Determination of the share of Al replaced by Cd that gives Al2AsP (Cm) the required lattice parameter a

The share of Al replaced by Cd is varied until the lattice parameter a of Al2AsP (Cm) equals 17.465 Å to within 0.020 Å. Each run is a calculation with r2SCAN in VASP 6.6.1. Calculations are available only at the following settings: 0, 5.56, 8.33 and 16.67 %.

At 16.67 %, the starting point, the calculation returns 17.617 Å. At the extreme setting used first, the computed value is too high. The remaining settings lie on a single side, and 5.56 % is taken next. It gives 17.291 Å. On a linear estimate from the last two runs, the target lies near 11.5 %. The closest setting available is 8.33 %, and the result there is 17.476 Å. As this lies within the tolerance, the search terminates here.